This search asks at which biaxial strain in the (001) plane the density of Ni4SiGe3 (Pm) reaches 7.765 g/cm³, within 0.010 g/cm³. PET-MAD-S 1.6 calculations in UPET answer it. A run is possible at -2, -1, 0, +1 and +2 %, and at no setting in between or beyond.

We start at 0 % and obtain 7.702 g/cm³.

The current value is too low, and stretching a crystal usually lowers its density. The search therefore continues with -1 %, where it finds 7.764 g/cm³.

With this result inside the tolerance, the search is complete.